## Matching of a target minimum direct gap within a set of sheets that contain selenium

A minimum direct gap of 1.23 eV, within 0.06 eV, is sought among 16 sheets that contain selenium. For this purpose, the candidates are calculated individually with Quantum ESPRESSO 7.5 at the PBE+D3(BJ) level.

The mean nearest-neighbour distance of each candidate, known from earlier calculations, is listed in the following table.

| candidate | form | mean nearest-neighbour distance (Å) |
|---|---|---|
| Ga2SeS | parallel, S over Se | 2.41 |
| BiSbSe3 | single layer | 2.86 |
| Bi2TeSe2 | parallel, Se over Te | 2.94 |
| Bi2Se2S | parallel, Se over Se | 2.87 |
| Sb2TeSeS | 3 layers | 2.83 |
| Al2TeSe | 4 layers | 2.55 |
| Sb2TeSe2 | 3 layers | 2.88 |
| In4Se3S | 2 layers | 2.61 |
| GaInSeS | turned 180°, Se over S | 2.51 |
| Bi2Te2Se | parallel, Te over Se | 3.05 |
| InBiSe3 | single layer | 2.77 |
| Bi2TeSeS | single layer | 2.94 |
| Al2SeS | single layer | 2.38 |
| Sn4SeS7 | 2 layers | 2.60 |
| ZnSnSe2 | single layer | 2.56 |
| SnSe2 | turned 180°, Se over Se | 2.73 |

Earlier results for sheets that contain selenium show that those with a larger mean nearest-neighbour distance mostly have a smaller minimum direct gap. This was used to guide the choice of candidates.

For Bi2Te2Se, the first candidate, the minimum direct gap is calculated to be 0.57 eV. Since the value is too low, the search moves to a smaller mean nearest-neighbour distance. For Sb2TeSeS, with 2.83 Å, 0.24 eV is obtained. Against the expected tendency, Sb2TeSeS gives a value further from the target, so the mean nearest-neighbour distance cannot be the sole criterion. Further calculations are performed. A crystal with a smaller mean nearest-neighbour distance is required because the result lies below the target. GaInSeS, with a mean nearest-neighbour distance of 2.51 Å, is calculated next and gives 1.18 eV. This is within the tolerance of the target, 1.23 eV, and this crystal is therefore identified as the one sought. The search ended after three runs.